# Adjusting the biaxial strain in the (001) plane to reach a target volume per atom in CuIr2 (I4/mcm)

For CuIr2 (I4/mcm), a volume per atom of 13.53 Å³ is wanted, with a tolerance of 0.03 Å³. The biaxial strain in the (001) plane is changed from run to run, and the volume per atom is calculated each time with PET-OMAD-S in UPET 0.3.1. It should be kept in mind that runs are possible at -2, -1, 0, +1 and +2 % and at no other settings.

A value of 13.39 Å³ is found in the first run, which is made at 0 %. The result obtained so far is too low. This can be corrected by using the fact that stretching a crystal usually gives it more volume. On that basis +2 % is chosen, giving 13.72 Å³. The next setting is found with a straight line through the last two runs, which meets the target at about +0.8 %. At +1 %, the nearest setting available, a value of 13.55 Å³ is obtained. This is within the tolerance, so the search is complete.

In the following table, the runs are shown in the sequence in which they were made.

| strain (%) | volume per atom (Å³) |
|---|---|
| 0 | 13.39 |
| 2 | 13.72 |
| 1 | 13.55 |